### A target formation energy among crystals that contain magnesium

For a set of 13 crystals that contain magnesium, the task is to find one with a formation energy of -1.08 eV/atom, within 0.10 eV/atom. Candidates are calculated one by one with SevenNet-l3i5 in SevenNet 0.13.0. Values of mean nearest-neighbour distance from earlier calculations are collected for all candidates in the following table.

| candidate | mean nearest-neighbour distance (Å) |
|---|---|
| CeLuMgGe2 (Cmmm) | 2.7868 |
| MgScZn2 (Heusler) | 2.8557 |
| MgZn2SnO4 (P3m1) | 2.0320 |
| MgZnO2 (Cm) | 1.9926 |
| Mg2SiO4 (Pbam) | 1.8860 |
| MgScGe (P6_3/mmc) | 2.7886 |
| Mg6BiSbAs2 (Ama2) | 2.7325 |
| MgZrGaRu (F-43m) | 2.8231 |
| MgAl2O4 (spinel) | 1.9412 |
| MgCd3Cu2O6 (P3m1) | 2.0812 |
| MgGe3O4 (P2_1/m) | 1.9587 |
| MgHfTa2O8 (C2) | 1.9526 |
| MgAg2SnS4 (Ama2) | 2.4682 |

The choice was guided by earlier results for crystals that contain magnesium, among which those with a larger mean nearest-neighbour distance mostly also have a higher formation energy.

Starting with MgScZn2, the calculated formation energy is -0.32 eV/atom. Since the value is too high, the next candidate is MgAg2SnS4, with a smaller mean nearest-neighbour distance of 2.4682 Å. Its result is -0.54 eV/atom. Because this is too high, we move to a smaller mean nearest-neighbour distance and calculate MgZn2SnO4, whose mean nearest-neighbour distance is 2.0320 Å. This gives -1.57 eV/atom. This is too low, so a crystal with a larger mean nearest-neighbour distance is next: MgCd3Cu2O6, whose mean nearest-neighbour distance is 2.0812 Å. It gives -1.05 eV/atom. This crystal is therefore the one the search was looking for.